To find the biaxial strain in the (100) plane at which the density of Si2N2O (Cmc2_1) comes to 2.85 g/cm³ (within 0.01 g/cm³), I ran r2SCAN calculations in VASP. Keep in mind that calculations could only be done for -1, 0, +1 and +2 %.

The first run, at 0 %, gives 2.80 g/cm³. Here the physics helps: stretching a crystal usually lowers its density. With the current value too low, the search moves to -1 %, giving 2.85 g/cm³. Close enough: the result is within tolerance, and two runs were needed in total.